## Tuning the minimum direct gap of MoS2 (P6_3/mmc) by number of layers

The question is which number of layers gives MoS2 (P6_3/mmc) a minimum direct gap of 1.806 eV, within 0.004 eV. It was answered by calculations with LDA in CP2K 2026.2. Calculations are available only at the following settings: 1, 2, 3 and 4 layers.

The first run, at 1 layer, gives 1.880 eV. The first run sat at one end of the available settings and its value came out too high. That leaves only the settings on one side, so the next run uses 2 layers, which gives 1.831 eV. That moved toward the target without reaching it. Going further, to 3 layers, gives 1.806 eV. That is close enough to the target of 1.806 eV, and the search ends.